## Target minimum direct gap: candidates from crystals of space group P-3m1 that contain oxygen

Runs with PBE in SIESTA 5.4.2 are made on 11 crystals of space group P-3m1 that contain oxygen, one candidate at a time, to find one with a minimum direct gap of 2.28 eV to within 0.06 eV. These runs used structures relaxed previously with r2SCAN.

Known values of mean atomic mass for all candidates:

```
candidate   mean atomic mass (u)
YAl2BiO6                      45
La2ScAl3O9                    37
La2Al3BiO9                    47
Hf3SnPb2O9                    81
La2YAl3O9                     39
Zr3SnPb2O9                    63
La2LuAl3O9                    45
Ti3SnPb2O9                    55
Mg2GeO4                       26
ScAl2BiO6                     40
LaAl2BiO6                     50
```

Previous results suggest that, for crystals of space group P-3m1 that contain oxygen, the minimum direct gap is mostly smaller where the mean atomic mass is higher. Candidates are picked with this in mind.

The calculation for Ti3SnPb2O9, the first candidate, gives 1.37 eV.

Since that is too low, La2ScAl3O9 is run next for its lower mean atomic mass (37 u). It gives 2.28 eV.

This is the crystal we were looking for, so the search stops here.